### Finding the biaxial strain in the (10-10) plane for a target in-plane stress in CrRe2 (P-3m1)

This search concerns CrRe2 (P-3m1) and its in-plane stress. The target is 6.322 GPa, with a tolerance of 1.000 GPa. The setting to vary is the biaxial strain in the (10-10) plane, and the runs use PBE in GPAW 26.7.0. We can run calculations at the following settings only: -2.4, -1.2, +1.2 and +2.4 %.

The first setting tried is -2.4 %. The calculation gives -13.653 GPa.

At this point the value is too low. The relevant fact is that more stretching needs more tensile stress. This points to -1.2 % as the next setting. The run gives -6.422 GPa.

By a linear estimate, the target lies at about +0.9 %. We take the nearest available setting, +1.2 %. The result is 5.744 GPa.

This is within the tolerance of the target. The search stops here.